I go through 8 crystals that contain selenium one by one, calculating the minimum direct gap with MS2 in VASP, until one is within 0.1 eV of 0.4 eV. I did not relax the structures with the method used for these numbers. They were relaxed with LDA first. The mean atomic mass of each candidate, known before the search:

```
candidate          mean atomic mass (u)
Cs2CdSe2O6 (R-3m)                  57.5
Pb2TeSe (R-3m)                    155.2
Zn2Cd2SeS3 (Pmm2)                  66.3
Mg2Cd2SeS3 (Pmm2)                  56.1
ZnCdSe2 (R3m)                      83.9
In2Se3 (P6_1)                      93.3
Cd2Hg2SeS3 (Pmm2)                 100.1
Be2Cd2SeS3 (Pmm2)                  52.2
```

I go by a trend from earlier results for crystals that contain selenium: the ones with a higher mean atomic mass mostly have a smaller minimum direct gap.

I begin with ZnCdSe2 and get 1.2 eV. Above target, so I go to Cd2Hg2SeS3, with a higher mean atomic mass of 100.1 u, and get 0.3 eV. It matches 0.4 eV within the tolerance, so this is the crystal I wanted.